Which pressure gives RuMoN2 (R-3m) the volume per atom we want?

The task is to find the pressure at which RuMoN2 (R-3m) has a volume per atom of 9.731 Å³, within 0.010 Å³. I use r2SCAN in GPAW 26.7.0 for the calculations. Keep in mind that the calculations cover just 0, 2, 4, 6 and 8 GPa. Values in between were not computed.

My first run, at 0 GPa, gives 9.852 Å³. The current result is too high. I use the fact that pressure lowers the volume per atom to choose the side, and run 2 GPa. The result is 9.793 Å³. According to a linear estimate from the last two runs, about 4.1 GPa should hit the target. The nearest available choice is 4 GPa. It yields 9.736 Å³. That is within the tolerance, which ends the search.